The aim is to find, among 8 crystals of space group I4/mmm that contain nickel, one with a basal-plane phonon-limited resistivity at 300 K of 9.5 μΩ cm to within 0.2 μΩ cm. I compute the basal-plane phonon-limited resistivity at 300 K for one candidate at a time using r2SCAN in the unnamed plane-wave code. The Fermi velocity of each candidate is known from earlier calculations and is listed in the table below.

<table>
<tr><th>candidate</th><th>mean Fermi velocity (×10⁵ m/s)</th></tr>
<tr><td>Ni2Si</td><td>6.07</td></tr>
<tr><td>InNi3</td><td>1.86</td></tr>
<tr><td>NbNi3</td><td>4.21</td></tr>
<tr><td>NiCu3</td><td>5.73</td></tr>
<tr><td>TaNi3</td><td>4.50</td></tr>
<tr><td>VNi3</td><td>2.91</td></tr>
<tr><td>InNi2Cu</td><td>6.83</td></tr>
<tr><td>Ni3Sn</td><td>4.13</td></tr>
</table>

Earlier results for crystals of space group I4/mmm that contain nickel show that those with a higher Fermi velocity mostly have a lower basal-plane phonon-limited resistivity at 300 K. I use this trend to guide the choice of the next candidate. TaNi3 is calculated first and gives 8.8 μΩ cm. The value lies below the target, so I select NbNi3, with a lower Fermi velocity of 4.21 ×10⁵ m/s. I find 9.4 μΩ cm. The value agrees with 9.5 μΩ cm within the tolerance, so this crystal is the answer to the search.